We search for the uniaxial strain along z that brings the pressure of W (bcc) to -5.9 GPa, allowing 0.5 GPa, using PBE in the unnamed plane-wave code. Runs are possible only at -3, -2.5, -2, -1.5, -1, -0.5, +0.5, +1, +1.5, +2, +2.5 and +3 %, so the answer is limited to these settings.

The first run, at -2 %, gives 6.4 GPa. The current result is too high, and stretching a crystal lowers the pressure in it. The search accordingly continues with +0.5 % and obtains -1.5 GPa. The straight line through the last two results meets the target at roughly +1.89 %. Running at the nearest setting, +2 %, gives -5.7 GPa. The result is close enough to -5.9 GPa, and no further runs are needed.